Comparing sheets that contain selenium against a target electron affinity

This brief searches 12 sheets that contain selenium for one whose electron affinity is 3.970 eV, to within 0.060 eV. Each candidate is calculated in turn with LDA, using PySCF 2.15.1. All geometries had been relaxed with PBE+D3(BJ) prior to the calculations reported here. The table lists the band gap of each candidate, taken from earlier calculations.

```
candidate	form	band gap (eV)
ZrSeS	turned 180°, S over Zr	0.46
ZrSe2	2 layers	0.17
WSeS	4 layers	0.83
BiSb3Te4Se2	2 layers	0.41
As2Se3	single layer	0.71
Bi4Te4SeS	single layer	0.90
BiSbSe3	parallel, Se over Se	0.45
ZnPbSe2	single layer	1.30
MoSe2	turned 180°, Se over Se	1.42
PtSe2	parallel, Se over a deeper Se	0.25
GeSn3Se8	single layer	0.35
Bi2Te2Se	parallel, Te over Bi	0.60
```

Earlier results for sheets that contain selenium show that those with a larger band gap mostly have a smaller electron affinity. This guides the choice of candidates.

1. For ZrSeS, the first candidate, the calculated electron affinity is 5.496 eV.
2. Since the value is too high, we turn to MoSe2, with a larger band gap of 1.42 eV. The result is 3.977 eV.

With this result, the search has found its crystal after two runs.